To pin down the biaxial strain in the (111) plane at which NbRh3 (Cu3Au type) had a volume per atom of 14.36 Å³, within 0.03 Å³, a series of PET-OMat-S runs was made in UPET. Only a fixed set of settings was available for the simulations: -3, -2, -1 and 0 %.

The first run, at -1 %, gave 14.60 Å³. The value so far was too high. Since stretching a crystal usually gives it more volume, the next run used -3 %, which gave 14.16 Å³.

Drawing a straight line through the two latest results suggested about -2.1 %. The nearest setting, -2 %, gave 14.38 Å³. That settled it. The result lay within the tolerance, and three runs had been enough.